The question is which of 16 crystals of three elements has a Fermi velocity of 10.604 ×10⁵ m/s, within 0.300 ×10⁵ m/s. We calculate the Fermi velocity with PBE in GPAW, one candidate at a time.

For each candidate, the volume per atom is known from previous calculations, as listed below.

```
candidate  structure  volume per atom (Å³)
ZrTiC2        P4/mmm                  11.7
TiWSe2         P-3m1                  16.9
NiAg2Pd         Pmmm                  15.4
GaAuBi2       P4/mmm                  25.0
TaWMo2          P2/m                  16.4
Li2MgPb      Heusler                  19.9
Ti2PN           R-3m                  12.4
WSiC2            R3m                  11.8
InCuSn          P3m1                  21.9
Ta2AgAu         Pmmm                  17.7
HfTiC2          R-3m                  11.4
Ti2AlAg       P4/mmm                  16.6
AlWN2           P3m1                  11.3
Au2PdSn        F-43m                  18.6
GaIr2Pb        P-6m2                  19.2
AlCo2Cu        P-6m2                  12.0
```

Within crystals of three elements, earlier results link a larger volume per atom to a higher Fermi velocity in most cases. This relation shapes the choice of candidates. The first candidate is HfTiC2, and its Fermi velocity comes out as 5.821 ×10⁵ m/s. The target lies higher, so we went to a crystal with a larger volume per atom: Au2PdSn, at 18.6 Å³, which gives 8.838 ×10⁵ m/s. From a linear estimate through the last two points, the target corresponds to a volume per atom near 22.8 Å³. The closest candidate left is InCuSn, at 21.9 Å³, which yields 10.639 ×10⁵ m/s. This crystal is the one we were looking for, so the search stops here.